Which of 9 crystals of space group P4/mmm that contain oxygen has a bulk modulus of 237.09 GPa, within a tolerance of 6.00 GPa? To answer this, the bulk modulus of individual candidates is calculated in turn with PET-OMAD-S in UPET.

Values of the mean nearest-neighbour distance, obtained in earlier calculations, are available for all candidates and are given below.

```
candidate  mean nearest-neighbour distance (Å)
WSO2                                    2.0093
LuBi2ClO4                               2.3724
WS2O                                    2.1132
Sr2ScNbO6                               2.1280
WMoO6                                   1.8979
SrCuO2                                  2.1042
LuBi2IO4                                2.4101
Mg3ZnO4                                 2.1044
Re3MoO12                                1.8676
```

The choice of candidates draws on earlier results for crystals of space group P4/mmm that contain oxygen, which indicate that a larger mean nearest-neighbour distance mostly goes together with a lower bulk modulus.

As the first candidate, Mg3ZnO4 is calculated, yielding a bulk modulus of 171.68 GPa. This value is too low, so a crystal with a smaller mean nearest-neighbour distance is considered next: WMoO6, whose mean nearest-neighbour distance is 1.8979 Å. It gives 226.31 GPa. Since the result falls short of the target, the next candidate is chosen with a smaller mean nearest-neighbour distance. This is Re3MoO12, with a mean nearest-neighbour distance of 1.8676 Å, and its calculation yields 239.37 GPa. This crystal is therefore the one that was sought, and the search ends after three runs.